### Thickness of a film with (100) faces required for a target electron affinity in SnO2 (rutile)

SnO2 (rutile): the thickness of a film with (100) faces is sought at which the electron affinity equals 6.688 eV within 0.020 eV. Runs use PBE in Quantum ESPRESSO. The available settings are limited to 7.2, 9.7, 12.1 and 14.5 Å.

The first run, at 9.7 Å, gives 6.571 eV. Too low. With one run the direction is unknown, so a second run is made at 7.2 Å: 6.428 eV. Moving the other way, to 14.5 Å, gives 6.773 eV. Bracketed by 9.7 Å and 14.5 Å. The run at 12.1 Å gives 6.683 eV. The target was 6.688 eV. This result is within tolerance, and the search stops here.